To find a crystal with a defect formation energy of 11.582 eV, within 0.300 eV, among 10 point defects in crystals that contain silicon, the candidates are calculated successively with PBE in CP2K 2026.2.

The candidates, together with their maximum shifts of a host atom from earlier calculations, are listed below.

| candidate | crystal structure | defect | max. shift of a host atom (Å) |
|---|---|---|---|
| SiGe3 | P-4m2 | Ge-on-Si antisite, cell of 32 atoms | 0.05 |
| Si3GeO8 | C2 | O vacancy (site 2 of 4), cell of 23 atoms | 0.84 |
| Ti2Si3C5 | R3m | Ti vacancy (site 1 of 2), cell of 39 atoms | 0.19 |
| Si5Ge2 | R-3m | Ge-on-Si antisite (site 2 of 5), cell of 42 atoms | 0.05 |
| Si5Ge4Sn3 | P3m1 | Si-on-Ge antisite (site 2 of 4), cell of 36 atoms | 0.06 |
| Ti3NbSi4 | Pmmm | Ti vacancy (site 3 of 3), −1.2% biaxial strain in the (001) plane, cell of 31 atoms | 0.17 |
| SiGeO4 | I-4 | Si vacancy, cell of 29 atoms | 0.92 |
| Si5Ge4Sn | Imm2 | Si-on-Sn antisite, cell of 50 atoms | 0.19 |
| TiTa2Si4Ge2 | C2 | Ta vacancy, cell of 26 atoms | 0.16 |
| Si14GeSn | Amm2 | Si vacancy (site 7 of 7), cell of 31 atoms | 0.82 |

Among point defects in crystals that contain silicon, a larger maximum shift of a host atom has in earlier results mostly gone together with a higher defect formation energy. The search draws on this tendency.

The first calculation, for the Si-on-Ge antisite in Si5Ge4Sn3, gives a defect formation energy of 0.092 eV. This result is too low, so a crystal with a larger maximum shift of a host atom is taken next: the Si vacancy in SiGeO4, with a maximum shift of a host atom of 0.92 Å. It gives 11.721 eV. Accordingly, this is the crystal that was looked for, and no further candidates need be examined.